# Adjusting pressure to reach a target density for Na (bcc)

This search looks for the pressure at which the density of Na (bcc) equals 1.53 g/cm³ within 0.02 g/cm³. Each run is a PBE calculation in VASP. Only the following settings can be used for a run: 0, 2, 4 and 6 GPa.

The run at 0 GPa comes first and gives 1.05 g/cm³. So far the result has been too low. Pressure raises the density, which is why I chose 4 GPa for the next run. The result was 1.40 g/cm³.

The straight line through the last two results crosses the target at about 5.5 GPa. At the nearest setting, 6 GPa, I get 1.52 g/cm³. That is within the tolerance, so the search stops here.

For reference, here are all the runs from this workflow in the order in which they were carried out.

| pressure (GPa) | density (g/cm³) |
|---|---|
| 0 | 1.05 |
| 4 | 1.40 |
| 6 | 1.52 |